# The share of Te replaced by S required for a set lattice parameter a in In3Sb3Te8Se (Cm)

Problem: find the share of Te replaced by S for which the lattice parameter a of In3Sb3Te8Se (Cm) equals 20.94 Å within a tolerance of 0.09 Å. Calculations use PBE+D3 in SIESTA. Consider only 0, 37.5, 50, 75 and 100 %, since runs at any other setting are not possible here.

A first calculation at 0 % gives 22.21 Å. The first value is too high, and it was obtained at an end of the range. Only one direction is left. Setting 37.5 % gives 21.31 Å. The line through the two most recent results meets the target at roughly 53 %. Rounded to an available setting, this is 50 %, giving 21.23 Å.

A linear estimate based on the last two runs gives about 95 %. At 100 %, the nearest available setting, the result is 20.47 Å. A straight line through the last two runs reaches the target at about 69 %. The nearest available setting is 75 %, which gives 20.94 Å. This meets the target: at 75 % the value is 20.94 Å. The search took five runs.